The aim is to identify the share of Ge replaced by P for which the lattice parameter b of GeSn (Pm) equals 4.422 Å to within 0.009 Å. This is addressed by calculations with UPET at the PET-OMat-S level. The set of settings for which runs are possible is limited to 0, 6.25, 12.5 and 25 %.

The initial run is performed at 0 % and gives 4.398 Å. A value that was too low was obtained at the extreme setting used first, so that only one side of the range was left to be searched. The calculation with 12.5 % gave 4.453 Å.

The straight line through the two latest values crosses the target at roughly 5.5 %. Accordingly, 6.25 % is chosen as the nearest available setting, and 4.420 Å is obtained. The result therefore agrees with the target of 4.422 Å within the tolerance, so no further runs were made. In total, three runs were required.